### Screening crystals of four elements for a set value of effective hole mass

The goal is a crystal with an effective hole mass of 1.488 mₑ, within 0.100 mₑ, from among 12 crystals of four elements. Each candidate is computed separately using r2SCAN in VASP 6.6.1.

The band gap of each candidate is known from earlier calculations and is listed below.

\begin{tabular}{lrr}
\hline
candidate & structure & band gap (eV) \\
\hline
HfTiSi2O8 & Immm & 1.8 \\
MgZn2Cd2Te5 & R3m & 1.3 \\
TaNbAl2O8 & Pnc2 & 3.4 \\
LaNbSn2O6 & R-3 & 2.4 \\
MgZn3Cd2O6 & P1 & 1.0 \\
Li2MgC2O6 & R-3 & 5.2 \\
Bi4Se4I3Cl & Pm & 1.8 \\
BaMg2AsP & P4mm & 1.5 \\
LaHfNO2 & Pmma & 1.7 \\
AlIn3Ag4Te8 & C2 & 0.8 \\
CaSbAsO6 & P312 & 3.8 \\
AlIn3Ag4Se8 & C2 & 0.7 \\
\hline
\end{tabular}

In earlier results for crystals of four elements, the band gap and the effective hole mass mostly rise together: a larger band gap comes with a larger effective hole mass. The search uses this. The first candidate is Bi4Se4I3Cl. Its effective hole mass comes out as 1.097 mₑ. The result falls short of the target. The next candidate should have a larger band gap, and LaNbSn2O6, at 2.4 eV, is chosen. It yields 0.690 mₑ. Contrary to the expected tendency, LaNbSn2O6 lies further from the target than before. The band gap alone does not decide the outcome, and the search goes on. A value below the target calls for a larger band gap. The choice is TaNbAl2O8, whose band gap is 3.4 eV, and its result is 1.494 mₑ. The target was 1.488 mₑ. This crystal meets it within the tolerance, so the search stops here.